Which of 11 crystals that contain barium has a maximum zone-centre phonon frequency without LO shift of 204 cm⁻¹, within 20 cm⁻¹? I calculated the maximum zone-centre phonon frequency without LO shift with vdW-DF-C09 in SIESTA 5.4.2, one candidate at a time. The known mean atomic mass of the candidates is as follows.

| candidate | structure | mean atomic mass (u) |
|---|---|---|
| Ba3Al2In2 | Immm | 99 |
| Ba2TiSnO6 | Fm-3m | 54 |
| Ba2TaAlO6 | Fm-3m | 58 |
| BaAl4 | I4/mmm | 49 |
| Ba2PbO4 | I4/mmm | 78 |
| BaSnO2 | P4/nmm | 72 |
| BaPd2Bi2 | P4/mmm | 154 |
| BaPd2Sb2 | P4/mmm | 119 |
| Ba2SnO4 | I4/mmm | 65 |
| Ba3Al2Pb2 | Immm | 126 |
| Ba2TaRuO6 | Fm-3m | 65 |

For crystals that contain barium, earlier results indicate that a higher mean atomic mass mostly goes with a smaller value of maximum zone-centre phonon frequency without LO shift, and I chose the candidates with this in mind.

My first calculation was for Ba2SnO4. The result is 619 cm⁻¹. Too high, so I looked for a higher mean atomic mass and took BaPd2Sb2 (119 u). The result is 191 cm⁻¹. This crystal is the one I was looking for.